## Data on WO3 (P6/mmm): maximum zone-centre phonon frequency without LO shift versus biaxial strain in the (0001) plane

This section follows a search for the biaxial strain in the (0001) plane that brings the maximum zone-centre phonon frequency without LO shift of WO3 (P6/mmm) to 905 cm⁻¹, with a tolerance of 3 cm⁻¹, based on PET-OMAD-S runs in UPET 0.3.1. Runs are available at 0, +0.5, +1 and +1.5 % and at no other settings, which means the setting in question can only be one of these.

At +0.5 %, the first value obtained is 944 cm⁻¹. Since the value is too high and one run cannot indicate the direction, a second calculation is carried out at +1 %, with a result of 925 cm⁻¹. A straight line through the last two runs reaches the target at about +1.53 %, so the nearest available setting, +1.5 %, is taken next and gives 907 cm⁻¹. This satisfies the tolerance, and the search is complete.